**GaP (zinc blende): setting the density by means of the biaxial strain in the (001) plane**

A search was made for the biaxial strain in the (001) plane at which the density of GaP (zinc blende) equals 4.24 g/cm³ to within 0.01 g/cm³, using PBEsol as implemented in VASP 6.6.1. Calculations are available only at -2.25, -1.5, -0.75 and 0 %, so the search is confined to these settings.

Starting at −2.25 %, the calculation gives 4.27 g/cm³.

It is known that stretching a crystal usually lowers its density. As the result so far was too high, the search continued with −1.5 %, yielding 4.24 g/cm³. That result falls within the tolerance, which brought the search to an end.